Which of 13 crystals that contain aluminium has a formation energy of -0.58 eV/atom, within 0.05 eV/atom? The formation energy is calculated for one candidate at a time, with r2SCAN in VASP 6.6.1.

The table lists the mean nearest-neighbour distance of each candidate, taken from earlier calculations.

| candidate | structure | mean nearest-neighbour distance (Å) |
|---|---|---|
| Al2SbAs | P-4m2 | 2.54 |
| Al3InSb4 | P-43m | 2.70 |
| AlIn2As3 | P3m1 | 2.54 |
| AlAuSe2 | I-42d | 2.46 |
| AlGa5As2N4 | Cm | 2.03 |
| AlGa2N3 | P6_3mc | 1.92 |
| Y2Sc4Al3InN10 | C2/m | 2.16 |
| Al3GaP4 | Pmm2 | 2.33 |
| Al3Co4 | I4/mmm | 2.46 |
| Ti3AlN4 | Pm-3m | 2.10 |
| ScAl3N4 | Pm-3m | 2.10 |
| AlGa3Te2Se2S2 | P1 | 2.38 |
| Al2GaIn5Sb2As6 | Pm | 2.58 |

For crystals that contain aluminium, earlier results suggest that the mean nearest-neighbour distance and the formation energy tend to rise together. Candidates with a larger mean nearest-neighbour distance are therefore expected to have a higher formation energy. For AlGa2N3, the first candidate, the calculated formation energy is -1.01 eV/atom. The result lies below the target. The next candidate therefore has a larger mean nearest-neighbour distance: Ti3AlN4, at 2.10 Å, which gives -1.73 eV/atom. Against expectation, Ti3AlN4 gives a value further from the target, so the mean nearest-neighbour distance is only part of the picture. The search continues. Since the value is too low, we turn to Al2GaIn5Sb2As6, with a larger mean nearest-neighbour distance of 2.58 Å. The result is -0.35 eV/atom. Since the value is too high, we turn to AlAuSe2, with a smaller mean nearest-neighbour distance of 2.46 Å. The result is -0.57 eV/atom. This crystal is the one that was looked for, and the search ends here.